We search 13 crystals of two elements for one whose minimum direct gap equals 10.0 eV within 0.5 eV. Each candidate in turn gets a calculation with GLLB-SC in GPAW. The crystal structures come from an earlier relaxation with PBEsol.

The table below lists the mean atomic mass of each candidate, which is already known:

| candidate | structure | mean atomic mass (u) |
|---|---|---|
| SiO2 | Ama2 | 20.0 |
| BaI2 | Pnma | 130.4 |
| Pb2O3 | Cmcm | 92.5 |
| ZrO2 | P4_2/mnm | 41.1 |
| CaCl2 | fluorite | 37.0 |
| Y2O3 | P-3m1 | 45.2 |
| Si3Ge | C2/m | 39.2 |
| CaF2 | Pnma | 26.0 |
| Al2O3 | P3_121 | 20.4 |
| AlF3 | R-3c | 21.0 |
| Si3N4 | I-43d | 20.0 |
| CaO | rock salt | 28.0 |
| MgCl2 | rutile | 31.7 |

Earlier results for crystals of two elements guide the search. In these crystals, the minimum direct gap is mostly smaller when the mean atomic mass is higher. For Al2O3, the first candidate, the calculated minimum direct gap is 7.2 eV. Since the value is too low, we choose SiO2, with a lower mean atomic mass of 20.0 u. The calculation gives 10.1 eV. So the search ends here, with the crystal it looks for.